This run series determines the share of Ti replaced by Co at which the volume per atom of Ti (fcc) reaches 15.03 Å³, within 0.30 Å³. Each run is a PBE calculation in SIESTA. Only the settings 0, 25, 50 and 100 % are available for runs.

The starting setting is 50 %. The calculated value there is 13.25 Å³. Since the value is too low, the setting has to change. Which way to change it is unknown after one run. The run at 25 % gives 15.19 Å³. This meets the tolerance. The workflow ends the search.